Here is our question. Which of 11 crystals that contain selenium has a basal-plane lattice thermal conductivity at 300 K of 2.2 W/(m K), within 0.3 W/(m K)? We calculate the basal-plane lattice thermal conductivity at 300 K for one candidate at a time, using PET-OMAD-S in UPET 0.3.1.

The table below lists the mean atomic mass of every candidate. These values are already known.

```
candidate   structure  mean atomic mass (u)
CsScSe2          R-3m                 83.95
YTlSe2           R-3m                112.81
CsYSe2           R-3m                 94.94
In2CuAsSe2      I-4m2                 87.67
ZnBeSe2           R3m                 58.08
AlCd2AgSe4      I-42m                 84.44
CsLaSe2          R-3m                107.44
MgAg2SnSe4      I-42m                 84.33
NaInSe2          R-3m                 73.94
MgCdSe2         I-42d                 73.66
AlAgHg2Se4      I-42m                106.49
```

Here is a useful pattern from earlier results. Among crystals that contain selenium, the basal-plane lattice thermal conductivity at 300 K is mostly lower when the mean atomic mass is higher. This guides the search.

Our first choice is MgAg2SnSe4. For it we obtain 0.7 W/(m K). This falls short of the target. Next we look for a lower mean atomic mass. We take NaInSe2, whose mean atomic mass is 73.94 u. It yields 2.1 W/(m K). NaInSe2 meets the target. Its value is 2.1 W/(m K). The search took two runs.